The surface energy of TaSi2 (P6_222) as a function of thickness of a film with (0001) faces

For TaSi2 (P6_222), which thickness of a film with (0001) faces brings the surface energy to 2.43 J/m², give or take 0.01 J/m²? We find out by running PBE in CP2K. Calculations can be done at 4.4, 6.6, 8.8 and 11 Å and at no other settings.

At 4.4 Å, the first result is 2.22 J/m². We started at the edge of the range and landed too low. From here the search can only go one way, so we try 8.8 Å. This gives 2.41 J/m².

Right direction, too small a step. Going on to 11 Å gives 2.43 J/m². That meets the target, so we stop after three runs.